Finding the pressure that gives CoNi2RuSi8 (R-3m) a chosen density

The pressure is varied until the density of CoNi2RuSi8 (R-3m), calculated with PBEsol in CP2K, lies within 0.02 g/cm³ of 5.45 g/cm³. Calculations are available only at 0, 3, 6, 9 and 12 GPa.

A first run at 0 GPa yields 5.20 g/cm³. 3 GPa comes next and gives 5.29 g/cm³. It was chosen because the value so far is too low and pressure raises the density. By a straight line through the last two points the target lies at about 8.3 GPa. The run at 9 GPa, nearest to it, gives 5.45 g/cm³. That lies close enough to the target of 5.45 g/cm³, and the search stops here.